Calculations with PBE, performed in GPAW for one candidate at a time, are used to find which of 12 crystals that contain magnesium has a band gap of 3.0 eV to within 0.1 eV. The table below lists the mean nearest-neighbour distance of the candidates, taken from earlier calculations.

| candidate | mean nearest-neighbour distance (Å) |
|---|---|
| MgCdSe2O8 (C2/m) | 1.748 |
| MgCdWMoO8 (P2) | 1.892 |
| MgFeCo2 (P4/mmm) | 2.493 |
| LaMg2TaO6 (C2/m) | 2.025 |
| Mg6HgSn (P4/mmm) | 3.134 |
| MgCdCo4O8 (F-43m) | 1.954 |
| MgZn5Cd2Te8 (P3m1) | 2.709 |
| MgZr3Si4 (Imm2) | 2.580 |
| MgHfO3 (R-3) | 2.056 |
| MgAg4Ge (P-6m2) | 2.742 |
| LaLuMgO4 (I4mm) | 2.064 |
| Li2MgGa (P6_3/mmc) | 2.707 |

For crystals that contain magnesium, earlier results indicate that the band gap is mostly smaller where the mean nearest-neighbour distance is larger. This trend is used to choose the next candidate.

The first calculation, for MgZn5Cd2Te8, gives 0.9 eV. Since the result is too low, the search moves to a smaller mean nearest-neighbour distance. The candidate LaLuMgO4, whose mean nearest-neighbour distance is 2.064 Å, gives 3.0 eV. Accordingly, this is the crystal sought, and the search is concluded.